Selecting among crystals that contain aluminium by their bulk moduli

I ask which of 8 crystals that contain aluminium has a bulk modulus of 56 GPa, within 6 GPa, and calculate the bulk modulus one candidate at a time with PBE in GPAW.

The table gives the formation energy of every candidate, as obtained in earlier calculations.

```
candidate	structure	formation energy (eV/atom)
AlGaBiP	Pmm2	-0.1396
AlGa2Sb2As	P3m1	-0.2147
NbMnAlCo	F-43m	-0.3492
AlInSe3	R32	-0.6076
AlIn2P3	I-4m2	-0.3685
AlMo	Cmmm	-0.1237
YAlO3	cubic perovskite	-3.1494
Li2ZnAl	Heusler	-0.1204
```

Earlier results for crystals that contain aluminium show that those with a higher formation energy mostly have a lower bulk modulus. I use this trend to guide the choice of the next candidate.

AlInSe3 is calculated first and gives 63 GPa. The value lies above the target, so I select NbMnAlCo, with a higher formation energy of -0.3492 eV/atom. I find 204 GPa. Contrary to the rule of thumb, NbMnAlCo lies further from the target, which shows that the formation energy alone does not decide the outcome. Since the value is too high, the next candidate should have a higher formation energy. I take Li2ZnAl (-0.1204 eV/atom), which yields 39 GPa. Drawing a straight line through the two most recent results, I place the target at a formation energy of about -0.1440 eV/atom. Among those left, AlGaBiP (-0.1396 eV/atom) lies nearest and gives 53 GPa. The value agrees with 56 GPa within the tolerance, so this crystal is the answer to the search.